Selection of a crystal from point defects in crystals that contain cadmium by its change in volume per atom

The aim is to find which of 14 point defects in crystals that contain cadmium has a change in volume per atom of -4.67 % within 0.30 %. Calculations with PET-OMat-S+D3(BJ) in UPET 0.3.1 treat the candidates one after the other. Earlier calculations give the following values of distance to the site's neighbours for the candidates.

| candidate | crystal structure | defect | mean distance to neighbours (Å) |
|---|---|---|---|
| Cd2HgTe2S | P3m1 | Bi-doped, cell of 24 atoms | 2.823 |
| Zn5CdSe3S3 | P3m1 | P-doped, cell of 36 atoms | 2.294 |
| LiCdPO4 | C2 | Hg-doped, +1.6% biaxial strain in the (110) plane, cell of 35 atoms | 2.284 |
| Cd5Se2S3 | Cm | 25% Bi | 2.831 |
| CdCl2 | R-3m | Mg-doped, cell of 36 atoms | 2.532 |
| CdSe | zinc blende | Ag-doped, cell of 32 atoms | 2.612 |
| Cd2Si2As3P | C2 | S-doped, cell of 32 atoms | 2.505 |
| Zn3CdS4 | P3m1 | Br-doped, cell of 32 atoms | 2.717 |
| In2CdO4 | spinel | 25% Ga | 2.061 |
| Zn3Cd2SeS4 | R3m | Br-doped, cell of 30 atoms | 2.724 |
| Zn3CdSe2S2 | P3m1 | 12.5% P | 2.327 |
| Zn4CdS5 | R3m | 20% N | 2.303 |
| CdCu2GeS4 | Pmn2_1 | Ga-doped, cell of 32 atoms | 2.278 |
| MgCd4Te4Se | Cm | 25% Sb | 2.821 |

In earlier results for point defects in crystals that contain cadmium, crystals with a larger distance to the site's neighbours mostly show a larger change in volume per atom. The search relies on this trend.

The search begins with S-doped Cd2Si2As3P, which yields 0.39 %. To bring the value down, we move to In2CdO4 with 25% Ga, which has a smaller distance to the site's neighbours (2.061 Å). Its result is -4.62 %. This crystal fulfils the criterion, which concludes the search.